## Finding the share of Ga replaced by Al that gives Ga2AsN (P-4m2) a chosen density

At which share of Ga replaced by Al does the density of Ga2AsN (P-4m2) reach 4.540 g/cm³, within 0.100 g/cm³? We answer this with calculations using PBEsol in VASP 6.6.1. Settings in between cannot be run. The allowed settings are 0, 25, 50, 75 and 100 %.

A first run at 100 % gives 3.806 g/cm³.

The first run was made at an extreme setting. Its result was too low. That leaves only the settings on one side. The next choice is 75 %, which gives 4.307 g/cm³.

The step went in the right direction. It was not large enough. At 25 % we get 5.299 g/cm³.

The target lies between the results at 25 % and 75 %. So the next run is at 50 %, between the two. It gives 4.808 g/cm³.

The settings 50 % and 75 % are neighbours. The target of 4.540 g/cm³ lies between their results. Neither result is within the tolerance. The closer one is 75 %, with 4.307 g/cm³. A straight line between the two results reaches 4.540 g/cm³ at about 63 %.

Every run from this section appears in the following table. The rows follow the order of the runs.

```
share replaced (%)  density (g/cm³)
100                           3.806
75                            4.307
25                            5.299
50                            4.808
```